# Setting the in-plane stress of Mo4Te2SeS5 (Cm) through the biaxial strain in the (100) plane

The aim is to find the biaxial strain in the (100) plane at which Mo4Te2SeS5 (Cm) has an in-plane stress of -3.3 GPa, to within 0.3 GPa. Calculations use rev-vdW-DF2 in Quantum ESPRESSO 7.5. The available settings are -1.5, -0.75, +0.75 and +1.5 %. No other settings can be run.

We start at -0.75 %. The result is -1.6 GPa. The last result is too high, and more stretching needs more tensile stress. The next setting is -1.5 %. It yields -3.4 GPa. This is within the tolerance, so the search ends. By interpolation, a value of exactly -3.3 GPa corresponds to about -1.458 %.